**Finding the biaxial strain in the (0001) plane at which ZnCdSeS (P3m1) reaches a set density**

The aim is the biaxial strain in the (0001) plane at which the density of ZnCdSeS (P3m1) comes to 5.325 g/cm³, within 0.008 g/cm³. The runs use LDA in VASP 6.6.1. Only the settings -2.25, -1.5, -0.75 and 0 % can be computed.

Run one, at -2.25 %: 5.427 g/cm³. It is known that stretching a crystal usually lowers its density. The value so far is too high, so the search continues with -1.5 %, which yields 5.374 g/cm³.

Drawing a straight line through the last two points puts the target near -0.81 %. At -0.75 %, the nearest available setting, the value is 5.322 g/cm³. This matches the target within the tolerance. The search ends here, after three runs.